You want to know what pressure brings the density of Si3Ge2SnN8 (Pm) to 4.602 g/cm³, give or take 0.020 g/cm³. I find out with PET-OMat-S in UPET 0.3.1. The available runs cover 0, 5, 10 and 15 GPa, with nothing in between.

At 0 GPa, the first run comes out at 4.455 g/cm³. At this point the result is too low, and pressure raises the density. That points to 10 GPa, and the run there gives 4.753 g/cm³.

The linear estimate from the last two runs puts the target at about 4.9 GPa. At 5 GPa, the closest setting I can use, the value is 4.609 g/cm³. This lies within the tolerance, so I stop the search.